## Screening of crystals of space group C2/m for a target Debye temperature

Which of 13 crystals of space group C2/m has a Debye temperature of 442 K, within 10 K? The Debye temperature is calculated with PET-OMat-S in UPET 0.3.1, one candidate at a time.

In the following table, the mean nearest-neighbour distance known from earlier calculations is shown for each candidate.

| candidate | mean nearest-neighbour distance (Å) |
|---|---|
| Ta2NbWO8 | 2.036 |
| GeSn4PbTe6 | 3.128 |
| YAlIn2N4 | 2.228 |
| Fe3Ni2Pt | 2.525 |
| HfTa4NbC4 | 2.198 |
| Zr5TiN6 | 2.245 |
| Fe4Co2NiPt | 2.532 |
| ScAl2In2N5 | 2.127 |
| Ca5SeS4 | 2.856 |
| Mn2CoIr | 2.481 |
| Na2HfCoO4 | 2.181 |
| YSc2In2N5 | 2.288 |
| Ru3OsP8 | 2.291 |

Among crystals of space group C2/m, those with a larger mean nearest-neighbour distance have mostly been found to have a lower Debye temperature. The choice is guided accordingly.

For Fe4Co2NiPt, the first candidate, a Debye temperature of 357 K is calculated. Since the result is too low, a smaller mean nearest-neighbour distance is required. The candidate YSc2In2N5 (2.288 Å) gives 556 K. A straight line through the last two results puts the target at a mean nearest-neighbour distance of about 2.428 Å. Of the remaining candidates, Mn2CoIr comes nearest (2.481 Å) and gives 448 K. The crystal looked for is thus identified, its result matching the target of 442 K.